# Finding a crystal with a given change in volume per atom among mercury-doped crystals

This section identifies which of 12 mercury-doped crystals has a change in volume per atom of 2.740 %, within 0.100 %. We calculated candidates one by one with PET-OMat-S+D3(BJ) in UPET 0.3.1.

The table below lists the distance to the site's neighbours of each candidate from earlier calculations.

| candidate | crystal structure | defect | mean distance to neighbours (Å) |
|---|---|---|---|
| InAlN2 | P3m1 | Hg-doped, cell of 36 atoms | 2.33 |
| MgCd2S3 | P6_3mc | Hg-doped, cell of 36 atoms | 2.56 |
| LaAuO2 | P6_3/mmc | Hg-doped, cell of 32 atoms | 2.47 |
| GaIn3Se3S | P3m1 | Hg-doped, −1.6% biaxial strain in the (0001) plane, cell of 32 atoms | 2.70 |
| ZnO | zinc blende | Hg-doped, cell of 32 atoms | 2.25 |
| GaInO3 | Cm | Hg-doped, cell of 30 atoms | 2.23 |
| ZnCdTe2 | P-4m2 | Hg-doped, cell of 32 atoms | 2.82 |
| Ga3InSe4 | P2_1/m | Hg-doped, cell of 32 atoms | 2.65 |
| AlGaIn2P4 | P3m1 | Hg-doped, cell of 32 atoms | 2.53 |
| InAgO2 | R-3m | Hg-doped, cell of 28 atoms | 2.35 |
| LiCdPO4 | C2 | Hg-doped, +1.6% biaxial strain in the (110) plane, cell of 35 atoms | 2.28 |
| InSe | P6_3/mmc | Hg-doped, cell of 32 atoms | 2.73 |

The choice of candidates followed a trend from earlier results for mercury-doped crystals. In these, the change in volume per atom mostly falls as the distance to the site's neighbours rises.

For Hg-doped LiCdPO4, the first candidate, the change in volume per atom is 0.349 %.

To raise the result, we chose Hg-doped GaInO3, whose distance to the site's neighbours is smaller (2.23 Å). This gives 2.782 %.

The result is within the tolerance, so the search ends with this crystal after two runs.